The task is to find the shear strain between [001] and [100] at which Al8Sb6AsP (Amm2) has a mean nearest-neighbour distance of 2.543 Å, within 0.001 Å. The calculations use PBEsol in VASP. Runs are possible only at 0, +1.8, +3.6 and +5.4 %.

The search begins at +3.6 %, which gives 2.538 Å. The value is below the target. With one point the direction is unknown. A second run at +5.4 % gives 2.535 Å. The linear estimate from the last two runs is about +0.6 %. The next run uses the nearest available setting, 0 %, and gives 2.543 Å. This matches the target of 2.543 Å within the tolerance. The search stops here.